Candidates from a set of 15 crystals of space group Pm are calculated one at a time with r2SCAN+D3(BJ) in VASP, until one shows a formation energy of -1.101 eV/atom within 0.040 eV/atom. Earlier calculations report the volume per atom of all candidates, and the table below summarises these values.

| candidate | volume per atom (Å³) |
|---|---|
| WMo3Te7S | 24.835 |
| Re4Te5Se3 | 23.429 |
| Hf2Sn2TeSe4S3 | 25.807 |
| W3MoTe6S2 | 24.300 |
| NbMo3SeS7 | 18.466 |
| Ga3SbTe4Se2 | 28.222 |
| CdSn5O6 | 17.034 |
| TiSnTe2Se2 | 27.543 |
| Bi4Sb4Te5SeS6 | 28.791 |
| Mo2Sn2Te5S3 | 26.303 |
| ZrSnSe2S2 | 24.707 |
| ReSeS | 19.178 |
| W4Te5S3 | 23.912 |
| ZrHf3Se3S5 | 23.468 |
| ZrTaW2SeS7 | 19.688 |

The choice follows a trend from earlier results for crystals of space group Pm: those with a larger volume per atom mostly show a higher formation energy.

The search begins with TiSnTe2Se2, which yields -0.632 eV/atom. The value exceeds the target, and we choose W3MoTe6S2, whose volume per atom is smaller at 24.300 Å³. It gives -0.343 eV/atom. For W3MoTe6S2, the value departs from the target instead of approaching it, so volume per atom only partly guides the choice. We proceed with further candidates. Being above the target, this points to a crystal with a smaller volume per atom, and NbMo3SeS7, at 18.466 Å³, yields -1.067 eV/atom. With this result, the search finds the crystal that matches the target of -1.101 eV/atom.